Screening of crystals of space group P6_3/mmc for shear modulus

Which of 9 crystals of space group P6_3/mmc has a shear modulus of 45.3 GPa, within 2.0 GPa? The shear modulus is calculated for one candidate at a time with PBE in VASP.

From earlier calculations, the candidates have the following formation energies.

| candidate | formation energy (eV/atom) |
|---|---|
| AlAuSe2 | −0.5324 |
| CdSe | −0.5159 |
| SrGa2P2 | −0.6661 |
| Na2LiSn | −0.1744 |
| BaAgBi | −0.6812 |
| GaInO3 | −1.7121 |
| MgGa2P2 | −0.3927 |
| CaGa2P2 | −0.6891 |
| ScN | −1.8164 |

For crystals of space group P6_3/mmc, earlier results indicate that the shear modulus mostly falls as the formation energy rises: a higher formation energy usually means a lower shear modulus. This informs the selection.

The first calculation, of BaAgBi, yields 21.1 GPa.

Since the value is too low, GaInO3 follows, with its lower formation energy of −1.7121 eV/atom. The result is 72.6 GPa.

To lower the result, CaGa2P2, with a higher formation energy of −0.6891 eV/atom, is calculated next: 46.7 GPa.

It is thus the crystal sought, found after three runs.